Tuning the maximum atomic spin moment of MnSe (NiAs type) by biaxial strain in the (11-20) plane

For MnSe (NiAs type), we need the biaxial strain in the (11-20) plane at which its maximum atomic spin moment comes to 3.678 μB within 0.008 μB. We find it with RPBE runs in GPAW 26.7.0. Structural relaxation was done separately, with PBEsol. We can run at 0, +1.2, +2.4 and +3.6 % only.

We start at +3.6 % and obtain 3.771 μB. Since the opening run used a limiting setting and its value was too high, only one side is left to try. Running +2.4 % next gives 3.726 μB. Linearly, the last two runs point to about +1.1 %. Running at +1.2 %, the nearest available, yields 3.677 μB. With 3.677 μB at +1.2 %, the target of 3.678 μB is met after three runs.